For Y6ScGaN8 (P2/m), the biaxial strain in the (001) plane that gives a density of 6.15 g/cm³, within 0.02 g/cm³, is sought with PET-OMAD-S calculations in UPET 0.3.1. Runs can be made at -2.4, -1.2, 0, +1.2 and +2.4 % and at no other settings.

Run one: +2.4 %, with 5.72 g/cm³. The value so far is too low. Since stretching a crystal usually lowers its density, the next run uses +1.2 %, which gives 5.82 g/cm³. On a straight line through the last two points, the target lies at about −2.8 %. A run at the nearest setting, −2.4 %, gives 6.14 g/cm³. The result lies within tolerance, and the search is complete after three runs.